Calculations with PBE in VASP were used to determine at which pressure the minimum direct gap of SrTi2PbO6 (P4/mmm) comes to 1.50 eV, within 0.01 eV. Runs are available at 0, 5, 10 and 20 GPa and at no other settings, which means the setting in question can only be one of these.

A first calculation at 0 GPa yields 1.65 eV. With the first run placed at an extreme setting and its result too high, the remaining choices all lay on one side of it. The search therefore continued with 10 GPa, and the result there was 1.58 eV.

Drawing a straight line through the two most recent points puts the target at roughly 21.4 GPa, and the run at 20 GPa, the nearest available setting, yields 1.50 eV. This lies within the tolerance, so the search ends here after three runs.